This search covers 15 crystals that contain sulfur and targets a density of 4.73 g/cm³ within 0.20 g/cm³. The density is calculated for each candidate in turn, with PET-OMAD-S in UPET 0.3.1. Each candidate's mean atomic mass is already available, as shown below.

```
candidate           mean atomic mass (u)
Mg2SeS (R3m)                        39.9
Mg6WSO12 (R-3)                      27.7
GaInCu2S4 (I-42m)                   55.0
ZnHg3Te2S2 (Cm)                    123.3
Pt2TeS (P2_1/m)                    137.5
Mg2Cd2SeS3 (Cmmm)                   56.1
Zn4HgTe2SeS2 (R3m)                  86.0
WS2 (rutile)                        82.7
ZrTiS4 (P-4m2)                      44.6
Y3AgTeSeS3 (P-6)                    75.3
MgPb2S3 (P-3m1)                     89.1
TlBiS2 (R-3m)                      119.4
Mg2SeS (P3m1)                       39.9
Zn3HgS4 (P3m1)                      65.6
Sn4TeSeS2 (Cmmm)                    93.2
```

Since earlier results for crystals that contain sulfur mostly pair a higher mean atomic mass with a higher density, we choose candidates accordingly.

The first result, for Sn4TeSeS2, is 5.89 g/cm³.

To bring the value down, the search moves to a lower mean atomic mass and takes WS2 (82.7 u), which gives 7.61 g/cm³.

The result for WS2 breaks the rule of thumb, a reminder that the mean atomic mass is not the only factor. The search continues. To bring the value down, the search moves to a lower mean atomic mass and takes Mg2SeS (R3m) (39.9 u), which gives 2.73 g/cm³.

Drawing a straight line through the latest two results gives a mean atomic mass of about 57.4 u. We calculate Mg2Cd2SeS3 (56.1 u) and obtain 4.81 g/cm³.

This crystal fits the search, and no further candidates need to be checked.